At which pressure does the mean nearest-neighbour distance of ZnCdSe2 (P3m1) reach 2.424 Å, within 0.003 Å? Calculations with PBEsol in VASP answer this. Runs could be performed at 0, 2, 4 and 6 GPa and at no other settings.

A first calculation at 0 GPa gives 2.493 Å. The value so far was too high. Since pressure usually brings the atoms closer together, the next run moved to 2 GPa, which gave 2.468 Å.

The last two runs, joined by a straight line, point to about 5.5 GPa. The closest available setting, 6 GPa, gives 2.425 Å. Since this is within the tolerance of the target value, the search was complete after three runs.